### A wanted mean nearest-neighbour distance and where to find it among crystals of space group P6_3/mmc

Among 11 crystals of space group P6_3/mmc, we look for one whose mean nearest-neighbour distance equals 2.554 Å to within 0.030 Å. The mean nearest-neighbour distance is calculated with AM05 in VASP 6.6.1, one candidate after another. We already know the mean atomic mass of all the candidates, and it is given in the following table.

| candidate | mean atomic mass (u) |
|---|---|
| Ru2Si | 76.74 |
| Pd | 106.42 |
| LiAgF2 | 38.20 |
| NaBr | 51.45 |
| Ni2Ge | 63.34 |
| Sn | 118.71 |
| Ti2Al | 40.91 |
| GaCuO2 | 41.32 |
| Pd2Ge | 95.16 |
| Ti2GeC | 45.09 |
| MgMoN2 | 37.07 |

For crystals of space group P6_3/mmc, earlier results suggest that the mean atomic mass and the mean nearest-neighbour distance tend to rise together: a higher mean atomic mass mostly comes with a larger mean nearest-neighbour distance. This helps us choose among the candidates. The first candidate is Ru2Si, and the calculation gives a mean nearest-neighbour distance of 2.464 Å. To raise the result, a candidate with a higher mean atomic mass is selected: Pd2Ge (95.16 u), giving 2.566 Å. That falls within the tolerance, so the search ends here with this crystal after two runs.